**Target density within crystals of space group I4/mmm that contain silicon**

Candidates are calculated one after another until one has a density of 7.71 g/cm³, within 0.20 g/cm³. The pool holds 14 crystals of space group I4/mmm that contain silicon. The method is r2SCAN in the unnamed plane-wave code.

The following table lists each candidate with its mean atomic mass.

```
candidate,mean atomic mass (u)
La2Ag2Si3O10,43
NbSi2,50
LuRu2Si2,87
CaPd2Si2,62
YCu2Si2,54
Zn8SiGe2Sn,68
Ba2SiO4,52
Sr2SiO4,38
LaCu2Si2,64
Sc2Si2B,31
NiIr2Si6,68
Ca2SiO4,25
Ni3PtSi4Ge4,65
CoSi2,38
```

Earlier results for crystals of space group I4/mmm that contain silicon show a trend. Those with a higher mean atomic mass mostly have a higher density. This guides the choice of candidate. The calculation for YCu2Si2 comes first. Its density is 5.80 g/cm³. The result falls short. Next comes NiIr2Si6, with a higher mean atomic mass of 68 u. The calculation gives 7.78 g/cm³. With this result the search is complete after two runs. This crystal is the answer.